Finding the strain along [001] under uniaxial stress that gives SrTiO3 (cubic perovskite) a chosen volume per atom

At which strain along [001] under uniaxial stress does the volume per atom of SrTiO3 (cubic perovskite) reach 11.844 Å³, within 0.005 Å³? Calculations with AM05 in SIESTA answer this. Calculations are available only at the following settings: -1.5, -1, -0.5 and 0 %.

Our starting point is 0 %, which gives 11.905 Å³.

The value so far is too high. Since stretching a crystal usually gives it more volume, the next setting should lie on the side this indicates, so we try -0.5 %. It gives 11.874 Å³.

Taking the last two runs and joining them with a straight line, we expect the target at roughly -0.98 %. The closest available setting, -1 %, gives 11.842 Å³.

The search therefore ends after three runs, since the result is within the tolerance.